Using Quantum ESPRESSO 7.5 with LDA, runs at several settings were made to find the pressure at which the lattice parameter c of In2SbP (P3m1) is 7.018 Å, within 0.006 Å. Only the settings 0, 1, 2, 3 and 4 GPa were available for the runs.

The search begins at 0 GPa, where the result is 7.145 Å.

Physics gives a clear hint here: pressure usually shortens the lattice parameters. With the value too high, the next setting to try was 2 GPa, and it produced 7.075 Å.

From a linear estimate based on the last two runs, the target should be reached at about 3.6 GPa. Running at the nearest available setting, 4 GPa, gives 7.016 Å.

This value is sufficiently close to the target, and so no further runs were needed.